This memo tracks a search: for Si5GeSn2 (Cm), what strain along [100] under uniaxial stress brings the uniaxial stress to -0.8 GPa within 0.2 GPa? Each run uses MACE-MPA-0 in MACE. We can run the calculations at -2, -1, +1 and +2 % and at no other settings.

We start at +1 % and get 0.9 GPa. So far the result is too high. We know that more stretching needs more tensile stress, so that points to -1 % as the next setting. It gives -0.9 GPa. Close enough to the target of -0.8 GPa, so we are done after two runs. For the record, an interpolation between runs puts exactly -0.8 GPa at about -0.89 %.